The aim is to find the biaxial strain in the (0001) plane at which VPt4Ge (P-6m2) has a mean nearest-neighbour distance of 2.564 Å to within 0.002 Å. Each run is an r2SCAN calculation in VASP 6.6.1. Calculations are available only at -2.4, -1.2, 0, +1.2 and +2.4 %.

At 0 %, the first calculation yields 2.574 Å. The value so far is too high. Since stretching a crystal usually moves its atoms apart, the next run uses -2.4 %, which gives 2.552 Å.

A straight line through the two latest results crosses the target at roughly -1.1 %. With -1.2 % as the nearest available setting, the run gives 2.563 Å. This is within the tolerance, so the search ends after three runs.